The question here is which biaxial strain in the (111) plane gives Ta (bcc) a Fermi velocity of 5.982 ×10⁵ m/s, within 0.008 ×10⁵ m/s, and we settled it with PBEsol calculations in SIESTA 5.4.2. Calculations are available only at -0.5, 0, +0.5 and +1 %, so the answer is limited to these settings.

At 0 %, the starting point, the result is 6.106 ×10⁵ m/s.
As the result is too high and the direction is not yet known, a second run at +1 % followed, giving 5.984 ×10⁵ m/s.
The target, 5.982 ×10⁵ m/s, is thus reached within the tolerance after two runs, and the search ends.